In this exercise I search 8 crystals that contain tin for a transverse speed of sound of 1.618 km/s, within 0.020 km/s, calculating one candidate at a time with rev-vdW-DF2 in CP2K.

Below is the mean atomic mass of all candidates, known before the search.

```
candidate              mean atomic mass (u)
GeSn (wurtzite)                       95.67
Sn5Te4Se (I4/mmm)                    118.29
LaSn2Pb (P4/mmm)                     145.88
HfSnTe2S2 (Imma)                     102.75
Sn2TeS (P4/mmm)                       99.27
Sn2Pb2TeSe2S (P4/mmm)                121.18
Pd3Sn (Cu3Au type)                   109.49
LaSn3 (Cu3Au type)                   123.76
```

I choose the candidates using a trend from earlier results: among crystals that contain tin, the transverse speed of sound is mostly lower where the mean atomic mass is higher.

For Sn2TeS, the first candidate, I get a transverse speed of sound of 2.209 km/s. I need a lower value, so I go to a crystal with a higher mean atomic mass. For LaSn2Pb, with 145.88 u, I get 1.618 km/s. It matches the target of 1.618 km/s within the tolerance, so this is the crystal I was looking for.